Tuning the density of Si6GeC (Pm) by biaxial strain in the (010) plane

We searched for the biaxial strain in the (010) plane that brings the density of Si6GeC (Pm) to 2.89 g/cm³ within 0.01 g/cm³, calculating each setting with PET-OMat-S in UPET. The available runs are restricted to 0, +1, +2 and +3 %, and intermediate settings were not computed.

We started at +2 %, which gives 2.85 g/cm³.

Given that stretching a crystal usually lowers its density, a value that is too low points toward 0 %, and the run there gave 2.94 g/cm³.

By a linear estimate from the last two results the target lies near +1.1 %, so the next run was at +1 %, the closest available, giving 2.89 g/cm³.

That is close enough to the target, 2.89 g/cm³, and the search stops here after three runs.

A complete list of these runs, in the order in which they were made, is given in the table that follows.

```
strain (%)  density (g/cm³)
2                      2.85
0                      2.94
1                      2.89
```